Finding the share of Se replaced by Te that gives Pt3Se4S2 (single layer) a chosen lattice parameter a

The target is a lattice parameter a of 3.637 Å for Pt3Se4S2 (single layer), with a tolerance of 0.009 Å. Runs with r2SCAN in VASP 6.6.1 are made at different values of the share of Se replaced by Te until it is met. The accessible settings are limited to 0, 25, 50, 75 and 100 %.

Starting at 75 %, the calculation returns 3.771 Å. Since the value is too high and one run gives no trend, a further run follows at 25 %. It gives 3.684 Å. The right direction is now known, but more is needed. The next run at 0 % gives 3.642 Å. The target of 3.637 Å is thus met within the tolerance. The search ends after three runs.